Adjustment of share of Ni replaced by Co to a target density of states near the Fermi level in Ni3Cu (R-3m)

The target is a density of states near the Fermi level of 1.107 states/eV per atom for Ni3Cu (R-3m), with a tolerance of 0.003 states/eV per atom. The share of Ni replaced by Co is varied between runs, each calculated with LDA in FLEUR. All calculations use structures relaxed beforehand with PBEsol. At settings other than 0, 16.7, 66.7, 83.3 and 100 %, no runs could be done.

At 0 %, the first calculation yields 1.333 states/eV per atom. At the outermost setting the first result exceeds the target. The remaining candidates all lie on one side of it, so 66.7 % follows, with the result 1.156 states/eV per atom. A straight line fitted through the two latest points meets the target near 85 %. The closest setting available, 83.3 %, yields 1.116 states/eV per atom. The change was in the right direction but insufficient, so the setting is moved further to 100 %. This gives 1.099 states/eV per atom. The settings 83.3 % and 100 % are adjacent, and the target of 1.107 states/eV per atom lies between their results, but neither result falls within the tolerance. The closer of the two is 100 %, with 1.099 states/eV per atom. Linear interpolation between them reaches the target at about 92 %.